The aim of this series is to determine at which pressure the Fermi velocity of ZrInCu2 (Heusler) reaches 7.18 ×10⁵ m/s, within 0.01 ×10⁵ m/s. Calculations with LDA in GPAW 26.7.0 are used to answer this. Runs are possible at 0, 2, 4, 6 and 8 GPa and at no other settings.

The initial run was made at 0 GPa and produced 7.06 ×10⁵ m/s.

The starting setting was the most extreme one available. Its value fell short of the target. Settings on the far side do not exist, so the search moved the other way. With 2 GPa, the value is 7.13 ×10⁵ m/s.

A straight line through the last two runs reaches the target at about 3.4 GPa. The nearest available setting is 4 GPa, which gave 7.19 ×10⁵ m/s.

This value agrees with the target of 7.18 ×10⁵ m/s within the tolerance, and the search ends here.